The aim is to find the thickness of a film with (10-10) faces that brings the band gap of InP (wurtzite) to 1.26 eV, to within 0.05 eV. Each run is a calculation with PBEsol in GPAW. The geometries come from an earlier relaxation with PBE. Calculations are available only at 3.6, 7.3, 10.9 and 14.6 Å.

A first run at 3.6 Å yields 1.84 eV. At the first setting, which lies at the edge of the range, the value was too high. The search continues on the only side left, with 10.9 Å, and the result is 1.00 eV. Since the target falls between the values at 3.6 Å and 10.9 Å, a run is made at 7.3 Å, which lies in between. It gives 1.23 eV. That is close enough to the target of 1.26 eV, and the search stops here.